Which of these 11 films that contain oxygen has an electron affinity of 4.50 eV, within 0.20 eV? We calculate the electron affinity one candidate at a time with PBEsol+D3 in GPAW. The crystal structures were relaxed beforehand with PBE, a different method from the one used here. The table shows the band gap of every candidate, taken from earlier calculations.

| candidate | crystal structure | film | band gap (eV) |
|---|---|---|---|
| InCuO2(11-20) | R-3m | 10.1 Å | 0.20 |
| SnSiO4(010) | Cmmm | 9.8 Å | 1.22 |
| LiAlO2(001) | P4_12_12 | 4.7 Å | 3.50 |
| SiO2(110) | C222_1 | 4.4 Å | 5.79 |
| GeO2(001) | Pa-3 | 7.1 Å | 1.48 |
| Al2O3(0001) | R-3c | 6.6 Å | 4.89 |
| LiBO2(110) | I-42d | 8.9 Å | 5.83 |
| Li2O(110) | antifluorite | 13.1 Å | 3.48 |
| ZnSnO3(001) | C2/m | 18.0 Å | 1.11 |
| LiO(11-20) | P6_3/mmc | 7.9 Å | 1.83 |
| SiGeO4(001) | P2_1/c | 9.4 Å | 2.46 |

Earlier results for films that contain oxygen show that those with a larger band gap mostly have a smaller electron affinity. We use this to choose the next candidate.

Starting with GeO2(001), we get 6.48 eV.

Above the target, so a larger band gap is next: Li2O(110) with 3.48 eV. Result: 1.39 eV.

Drawing a line through the last two points, the target sits near a band gap of 2.26 eV. SiGeO4(001) comes closest with 2.46 eV and gives 4.50 eV.

With 4.50 eV, SiGeO4(001) is within range of 4.50 eV. That took three runs.